Take ScN (rock salt). We change its share of Sc replaced by In until the Debye temperature is 650 K, within 20 K. The calculations are r2SCAN, done in the unnamed code. The catch is that runs exist for 0, 25, 50, 75 and 100 % and for nothing in between.

First try: 25 %. That gives 749 K. That is too high. One run does not tell us which way to go, so we try 0 %. It gives 916 K. Draw a straight line through the last two runs. It hits the target at about 40 %. The nearest setting we can use is 50 %, and it gives 637 K. This is close enough to 650 K. We are done, after three runs.